This search determined the biaxial strain in the (001) plane at which the density of Cs2AuF4 (I4/mmm) equalled 5.44 g/cm³ within 0.01 g/cm³, using MACE-MPA-0 in MACE 0.3.16. Only the settings 0, +1, +2 and +3 % were open to calculation.

A first calculation at 0 % yielded 5.55 g/cm³. The value so far was too high. Since stretching a crystal usually lowers its density, the next run used +2 %, which gave 5.43 g/cm³. This met the tolerance, and the search stopped after two runs.